Calculations with PBE+D3(BJ), carried out in Quantum ESPRESSO 7.5, are used to find the thickness of a hydrogen-capped film with (0001) faces that brings the ionisation energy of C (P6_3/mmc) to 3.39 eV, within 0.02 eV. All structures were first relaxed with PBEsol. Of all possible settings, only 6.2, 8.3, 10.4 and 12.5 Å are covered by calculations.

The search begins at 6.2 Å, with a result of 3.56 eV.

Too high a value at the very first setting, which lies at one end of the range, leaves settings on one side only. Of these, 8.3 Å is tried next and gives 3.39 eV. With that, the result lies within the tolerance, and the search stops after two runs.